**Screening crystals that contain zirconium by formation energy**

A formation energy of −0.4063 eV/atom, within 0.1000 eV/atom, is wanted from one of 10 crystals that contain zirconium. Calculations with SevenNet-l3i5 in SevenNet test the candidates one after another.

Earlier calculations give the mean nearest-neighbour distance of each candidate:

```
candidate	mean nearest-neighbour distance (Å)
ZrTiO4 (P2/c)	1.97
BaSrZrNbO6 (F-43m)	2.24
ZrVW2Si4 (Pm)	2.51
ZrAlIr4 (F-43m)	2.75
Ba2ScZrO6 (Fm-3m)	2.29
PbZrO3 (cubic perovskite)	2.28
Zr2HfRuN2 (Amm2)	2.16
MgZrInRu (F-43m)	2.91
ZrNbGe2O6 (P4/mmm)	2.16
ZrHf3TiN5 (Imm2)	2.22
```

Earlier results for crystals that contain zirconium link the two properties: a larger mean nearest-neighbour distance usually means a higher formation energy. We use this to choose.

We start with PbZrO3, which gives −2.3774 eV/atom. This lies below the target. We move to a larger mean nearest-neighbour distance and pick ZrAlIr4 (2.75 Å). It gives −0.4543 eV/atom. This is the crystal we looked for.